### Tuning the mean nearest-neighbour distance of GaAs (zinc blende) by shear strain between [110] and [001]

At which shear strain between [110] and [001] does the mean nearest-neighbour distance of GaAs (zinc blende) come to 2.425 Å, within 0.001 Å? We answer this with LDA calculations in SIESTA. Runs are available at 0, +1.5, +3 and +4.5 % and at no other setting.

We start at 0 % and obtain 2.446 Å. The opening run at the edge of the range returns a value above the target. That leaves settings on one side only, and +1.5 % comes next, with a result of 2.438 Å. The last two runs define a straight line that hits the target at about +3.9 %. We calculate at the nearest available setting, +4.5 %, which gives 2.425 Å. This is within the tolerance, so the search ends.